Target volume per atom for BaGe2 (I4_1/amd): search over share of Ge replaced by Si

The aim is to find the share of Ge replaced by Si at which the volume per atom of BaGe2 (I4_1/amd) reaches 25.240 Å³, within 0.100 Å³. This is determined by calculations with PBEsol in VASP. Runs can be performed at 0, 25, 62.5, 87.5 and 100 %, and at no other setting.

Run 1 is made at 0 % and gives 27.305 Å³.

The first run used the extreme setting at one end of the available range, and its value was already too high. Only settings on one side of it could therefore bring the value down, and the next run used 25 %, which gave 26.736 Å³.

The linear estimate from the last two runs is about 91 %. The run is made at 87.5 %, the nearest available setting, and gives 25.199 Å³.

The deviation from the target is within the tolerance. The search therefore ends.